### Reaching a chosen volume per atom in Re3WB8 (Imm2) by adjusting biaxial strain in the (001) plane

We want to find the biaxial strain in the (001) plane at which Re3WB8 (Imm2) attains a volume per atom of 9.390 Å³, to within 0.020 Å³. This is done with a series of calculations using PET-OMAD-S in UPET. A run is possible at each of -1.2, 0, +1.2 and +2.4 %, and these are the only settings we can use.

The first run, at 0 %, gives 9.066 Å³. The result up to this point is too low. It is known that stretching a crystal usually gives it more volume, so the setting has to be shifted accordingly, and with +1.2 % the calculation gives 9.231 Å³. A linear estimate from the last two runs places the target at roughly +2.4 %, so the next run is at the nearest available setting, +2.4 %. It gives 9.398 Å³. This lies within the tolerance of the target, so the search ends here.